The question is which biaxial strain in the (11-20) plane brings the mean nearest-neighbour distance of Zn2CdTeS2 (P3m1) to 2.459 Å, within 0.001 Å. Calculations with PET-OMat-S in UPET answer it. The available settings are -1, -0.5, 0, +0.5 and +1 %. No others can be run.

Starting at 0 % yields 2.471 Å.

The value so far is too high. It is known that stretching a crystal usually moves its atoms apart. This points to -1 %. The run there gave 2.459 Å.

This is within the tolerance. The search ends.